The thickness of a film with (110) faces at which Ti2N (rutile) reaches a target mean nearest-neighbour distance

The task is to set the thickness of a film with (110) faces so that the mean nearest-neighbour distance of Ti2N (rutile) is 2.0217 Å, give or take 0.0010 Å. We use PET-OMAD-S calculations in UPET. The runs are limited to 3.5, 6.9, 10.4 and 13.9 Å.

At 3.5 Å, the first run gives 2.0122 Å.

The search started at one end of the range, and the result was too low. That leaves only the settings on one side. I chose 10.4 Å for the next run. The result was 2.0339 Å.

The target lies between the results at 3.5 Å and 10.4 Å. So the next run is at 6.9 Å, between the two. It gives 2.0220 Å.

So the target of 2.0217 Å is met within the tolerance. It took three runs.